Search over biaxial strain in the (0001) plane for a given in-plane stress of AlGaIn2Sb4 (P3m1)

Which biaxial strain in the (0001) plane brings the in-plane stress of AlGaIn2Sb4 (P3m1) to −2.492 GPa, within 0.200 GPa? Calculations with PET-MAD-S 1.6, done in UPET, settle this. Calculations can be done at -2.4, -1.2, +1.2 and +2.4 % and at no other setting.

The search starts at −1.2 %. The result is −1.239 GPa.

The value so far is too high. Since more stretching needs more tensile stress, the next setting is −2.4 %. It gives −2.526 GPa.

This is within the tolerance. The search ends.

An interpolation between runs gives about −2.37 % for exactly −2.492 GPa.